We look for the strain along [110] under uniaxial stress at which GaIn7Sb8 (P-4m2) has a volume per atom of 33.977 Å³, within 0.020 Å³, using PBEsol calculations in VASP. Calculations are available only at the following settings: -1.6, -0.8, 0, +0.8 and +1.6 %.

Starting at 0 %, the run gives 33.905 Å³. The value so far is too low. Since stretching a crystal usually gives it more volume, the next run moves to +0.8 %, which gives 33.974 Å³. The target is reached at +0.8 %, with 33.974 Å³, after two runs.